Calculations with PBEsol, run in Quantum ESPRESSO, can tell us at which biaxial strain in the (110) plane the maximum zone-centre phonon frequency without LO shift of Li2O (antifluorite) comes to 530.13 cm⁻¹, within a tolerance of 0.50 cm⁻¹. The calculations can only be carried out at a fixed set of settings, namely 0, +0.8, +1.6 and +2.4 %.

At 0 %, the starting point, the result is 535.76 cm⁻¹. The first run already used a setting at one end of the available range, and its result came out too high. That leaves only settings on one side to try, so the next run uses +0.8 %. It gives 532.91 cm⁻¹. If the result changed in a straight line, the target would lie at about +1.58 %. The run at +1.6 %, the nearest available setting, gives 529.80 cm⁻¹. The search ends at +1.6 %, where the result of 529.80 cm⁻¹ meets the target, after three runs.

The following table gathers the runs from the account above, from first to last.

| strain (%) | max. phonon at Γ, no LO shift (cm⁻¹) |
|---|---|
| 0 | 535.76 |
| 0.8 | 532.91 |
| 1.6 | 529.80 |